Searching crystals that contain calcium for a target elastic constant C11

The aim here is to find, among 10 crystals that contain calcium, one with an elastic constant C11 of 150 GPa to within 6 GPa. Each candidate gets its own WC calculation in SIESTA 5.4.2, one after the other.

The table below collects the volume per atom of each candidate, taken from earlier calculations.

\begin{tabular}{lrr}
\hline
candidate & structure & volume per atom (Å³) \\
\hline
CaLiSb & P4/nmm & 24.532 \\
CaFeO2 & P4/mmm & 11.463 \\
CaCdPF & P4/nmm & 17.794 \\
SrCaPBr & P4/mmm & 27.726 \\
CaMg2N2 & P-3m1 & 13.218 \\
SrCaPCl & P4/mmm & 26.400 \\
Ca3AsN & Pm-3m & 20.908 \\
BaCa2PbSe & P4/mmm & 36.577 \\
Ba2CaB2O6 & R-3m & 13.517 \\
CaMg2As2 & P-3m1 & 23.221 \\
\hline
\end{tabular}

In earlier results for crystals that contain calcium, those with a larger volume per atom have tended to show a lower elastic constant C11, and we use that to choose the next candidate.

First up is CaFeO2, with an elastic constant C11 of 296 GPa.

Too high. Going to a larger volume per atom, we tried SrCaPBr (27.726 Å³) and got 69 GPa.

A linear estimate from the last two results points to a volume per atom near 21.923 Å³. The nearest remaining candidate is Ca3AsN (20.908 Å³), which gives 153 GPa.

So this is the crystal we were looking for, and the search ends after three runs.